## Finding the right biaxial strain in the (0001) plane for a chosen basal-plane lattice thermal conductivity at 300 K in ZnO (wurtzite)

Calculations with PBEsol, run in Quantum ESPRESSO 7.5, are used to find the biaxial strain in the (0001) plane that brings the basal-plane lattice thermal conductivity at 300 K of ZnO (wurtzite) to 40.7 W/(m K), allowing 0.2 W/(m K) either way. Only certain settings are open to the calculations here, namely -2.4, -1.6, -0.8 and 0 %.

We begin at 0 %, which yields 44.6 W/(m K). The search began at an extreme setting, and the result came out too high. That leaves settings on one side only. Trying -0.8 % next gives 43.7 W/(m K). The direction was right but the step too short, so the next run goes further, to -1.6 %, and yields 42.4 W/(m K). A linear estimate from the last two runs points to roughly -2.65 %, so the next run is at -2.4 %, the nearest available, giving 40.6 W/(m K). That meets the target: at -2.4 %, the result is 40.6 W/(m K), close enough to 40.7 W/(m K), after four runs.